We determine, with PBEsol in VASP 6.6.1, the biaxial strain in the (001) plane at which Ba2SrSn3O9 (P4/mmm) attains a band gap of 1.241 eV to within 0.050 eV. The accessible settings are restricted to -3, -1.5, 0, +1.5 and +3 %.

We begin at -3 % and obtain 1.471 eV.

An end setting was tried first, and its result exceeded the target. Settings on one side are left, so 0 % is run next, yielding 0.956 eV.

Linear estimation puts the target at about -1.7 %. The nearest setting available is -1.5 %, giving 1.207 eV.

With this result within tolerance, the search for 1.241 eV ends.